**Searching crystals that contain germanium for a given maximum zone-centre phonon frequency without LO shift**

I look for a maximum zone-centre phonon frequency without LO shift of 379.73 cm⁻¹, within 7.00 cm⁻¹, among 11 crystals that contain germanium. The calculations are done with PET-OMAD-S in UPET 0.3.1, one crystal at a time. I start from the volume per atom of the candidates, which is known from earlier calculations:

| candidate | volume per atom (Å³) |
|---|---|
| MgGeBiP (R3m) | 25.31 |
| CaGe2 (CdI2 type) | 22.47 |
| Mg2Ge (P4/nmm) | 20.23 |
| TiWSiGe (Pmm2) | 14.85 |
| CaPd2Ge2 (I4/mmm) | 18.37 |
| Pt6Si2Ge (P-62m) | 14.64 |
| Pt4Si3Ge (Pm) | 15.19 |
| La2AlPtGe2 (Imm2) | 22.79 |
| GeBi2Te2Se2 (Imm2) | 29.98 |
| Ge3Sn (P-4m2) | 25.63 |
| Zr3Ge3N8 (R-3m) | 11.82 |

I rely on a pattern seen earlier for crystals that contain germanium: those with a larger volume per atom mostly show a lower maximum zone-centre phonon frequency without LO shift.

My first choice is GeBi2Te2Se2, with a result of 175.76 cm⁻¹. The result is too low. The next candidate should have a smaller volume per atom, so I take La2AlPtGe2, with 22.79 Å³, and obtain 344.35 cm⁻¹. A linear estimate from the last two runs gives a volume per atom of about 21.28 Å³. The closest candidate still available is Mg2Ge, at 20.23 Å³, and it comes out at 305.27 cm⁻¹. This goes against the rule of thumb: Mg2Ge takes me further from the target. So the volume per atom is not the whole story, and I keep going. Since the value lies below the target, I choose a crystal with a smaller volume per atom. This is CaPd2Ge2 (18.37 Å³), which gives 240.87 cm⁻¹. With CaPd2Ge2 the value went the wrong way, contrary to the rule of thumb. Clearly the volume per atom does not decide everything, and the search continues. Since the value lies below the target, I choose a crystal with a smaller volume per atom. This is Pt6Si2Ge (14.64 Å³), which gives 383.26 cm⁻¹. That is within the tolerance, so this is the crystal I was looking for.